Searching crystals of three elements for a chosen effective electron mass

This search goes through 8 crystals of three elements to find one whose effective electron mass is 0.600 mₑ, within 0.020 mₑ. Candidates are run one at a time with optB88-vdW in CP2K. Before these calculations, the structures had been relaxed with PBE+D3(BJ). Earlier calculations have already provided the minimum direct gap of these candidates. They are listed here.

```
candidate,minimum direct gap (eV)
AlB3N4 (Pmm2),2.98
WMoS4 (P-6m2),1.57
Sb8Te3Se9 (Pm),0.59
GaInSe2 (P6_3mc),0.33
W4Te3S5 (Cm),1.00
In4SeS3 (P3m1),0.55
Hf2Se3S (P3m1),1.29
Al4SeS3 (P3m1),2.47
```

Among crystals of three elements, a larger minimum direct gap has mostly gone with a larger effective electron mass in earlier results, and the search uses this to choose the next candidate. For the first candidate, Sb8Te3Se9, the calculation gives 0.145 mₑ. The result is below the target. We move to a crystal with a larger minimum direct gap, Al4SeS3 at 2.47 eV, and obtain 0.511 mₑ. From a straight line through the last two points, the target should lie near a minimum direct gap of 2.93 eV. Among the remaining candidates, AlB3N4 (2.98 eV) is closest, and it yields 0.879 mₑ. After three runs, the workflow stops without finding a suitable crystal. The earlier results and the search rule point to a minimum direct gap between 2.47 eV and 2.98 eV. No candidate left to try lies in that interval, and the nearest value we obtained was 0.511 mₑ, for Al4SeS3.